The question is which of 11 crystals that contain hafnium has a Fermi velocity of 4.7 ×10⁵ m/s, within 0.2 ×10⁵ m/s. We calculate the Fermi velocity one candidate at a time, with r2SCAN in Quantum ESPRESSO 7.5. The geometry of each crystal comes from an earlier relaxation with PBEsol.

The mean atomic mass is already known for each candidate, as listed below.

| candidate | structure | mean atomic mass (u) |
|---|---|---|
| HfN | rock salt | 96.25 |
| Hf2VCo | P4/mmm | 116.71 |
| HfTiMo2 | P2/m | 104.56 |
| HfN | NiAs type | 96.25 |
| HfNbN2 | P-6m2 | 74.85 |
| Hf2VRh | P4/mmm | 127.71 |
| HfCrMo2 | P2/m | 105.60 |
| ZrHf | WC type | 134.86 |
| HfN | zinc blende | 96.25 |
| HfMoSi | P3m1 | 100.84 |
| HfMoN | P3m1 | 96.15 |

For crystals that contain hafnium, earlier results suggest that where the mean atomic mass is higher, the Fermi velocity is mostly lower. That points us toward the next candidate. We start with ZrHf, which gives 3.7 ×10⁵ m/s. We are below the target, so we move to a lower mean atomic mass and take Hf2VRh (127.71 u). The result is 3.4 ×10⁵ m/s. With Hf2VRh, the value went the wrong way despite the rule of thumb. Evidently the mean atomic mass is not the only factor, and the search goes on. Since the value is too low, we pick a candidate with a lower mean atomic mass. That is Hf2VCo, at 116.71 u, which yields 3.3 ×10⁵ m/s. Hf2VCo did not behave as the rule of thumb predicts, since its result moved away from the target. So the mean atomic mass is not everything, and we continue. Since the value is too low, we pick a candidate with a lower mean atomic mass. That is HfCrMo2, at 105.60 u, which yields 4.5 ×10⁵ m/s. This crystal satisfies the requirement, and we can stop after four runs.